We want the biaxial strain in the (001) plane that brings the strain normal to the plane of NiPtS2 (Pmmm) to 2.36 %, with a tolerance of 0.20 %. To find it, we run calculations with SevenNet-l3i5 in SevenNet at several settings. Only the settings -3, -1.5, +1.5 and +3 % are open to us, so we work with these.

We start at +3 %. The result is -2.27 %. The current value is too low, and a crystal that is stretched in a plane usually gets thinner across it. Both together point to +1.5 % as the next setting. Running it gives -1.16 %. The last two runs define a straight line that meets the target at around -3.3 %. At -3 %, the closest setting, we get 2.50 %. That is within the tolerance of the target, so no further runs are needed.